For Mg3Zn5O8 (Cm), the biaxial strain in the (100) plane giving a density of 4.69 g/cm³, to within 0.01 g/cm³, was sought through a series of calculations with PBEsol in VASP. The runs were restricted to the following settings: -2.25, -1.5, -0.75 and 0 %.

A first calculation at −0.75 % yielded 4.65 g/cm³.

The result up to this point was too low. Because stretching a crystal usually lowers its density, the setting was changed to −1.5 %. This gave 4.69 g/cm³.

This met the tolerance, and the search stopped after two runs.